Among 9 crystals of four elements, one with a minimum direct gap of 1.175 eV, within 0.050 eV, is sought. Candidates are calculated one at a time with LDA in ABINIT 10.8.3. Structural relaxation had been carried out separately, with PBE+D3(BJ).

For all candidates, the mean atomic mass is known in advance:

```
candidate         mean atomic mass (u)
WMoTeS3 (P3m1)                    83.9
InSbTeSe2 (R3m)                  104.4
AgAsNF (R3m)                      53.9
WMoSe2S2 (P3m1)                   83.6
ZrP2H2O6 (P-3m1)                  22.8
HfSnSe2S2 (P3m1)                  86.5
Al2GaB3N6 (Cm)                    20.0
Cu2WSe2S2 (Fmm2)                  76.1
Al4Te2SeS (P3m1)                  59.3
```

Since earlier results for crystals of four elements mostly pair a higher mean atomic mass with a smaller minimum direct gap, the search is steered accordingly.

The calculation for ZrP2H2O6, taken first, yields 4.218 eV. Since the result is too high, InSbTeSe2 is taken next, with its higher mean atomic mass of 104.4 u. It gives 0.963 eV. This result is too low, so a crystal with a lower mean atomic mass is taken next: HfSnSe2S2, with a mean atomic mass of 86.5 u. It gives 1.185 eV. This crystal matches the target, and the search ends here.